**Dependence of the minimum direct gap of ZrS2 (single layer) on biaxial strain in its plane, with a search for a set value**

The aim is to find the biaxial strain in its plane that brings the minimum direct gap of ZrS2 (single layer) to 2.328 eV within 0.004 eV, using HSE06@PBE calculations performed in GPAW. Before these calculations, all structures were relaxed with PBEsol. The available runs are restricted to the settings -1.5, 0, +1.5 and +3 %.

At 0 %, the first run yields 2.312 eV. This is below the target, and a single run does not show in which direction to move. A second run is therefore made at +3 %. It gives 2.244 eV. The direction of the last step was wrong. A run at -1.5 %, on the other side, gives 2.329 eV. With this result the target of 2.328 eV is met within the tolerance, and the search ends.